**Which share of Cu replaced by Pd gives Zr3Cu4Si2 (P-62m) the mean nearest-neighbour distance we want**

At what share of Cu replaced by Pd does the mean nearest-neighbour distance of Zr3Cu4Si2 (P-62m) come to 2.519 Å (within 0.003 Å)? To find out, we ran SevenNet-l3i5 calculations in SevenNet. The available settings are 0, 25, 50 and 75 %, and no others can be run.

The first run, at 25 %, gives 2.526 Å. The value is too high, but one run does not show the direction. We try 75 % next and get 2.595 Å. Since that went the wrong way, the next run is at 0 %, on the opposite side. It gives 2.519 Å. This is close enough to 2.519 Å: 0 % gives 2.519 Å. That makes three runs altogether.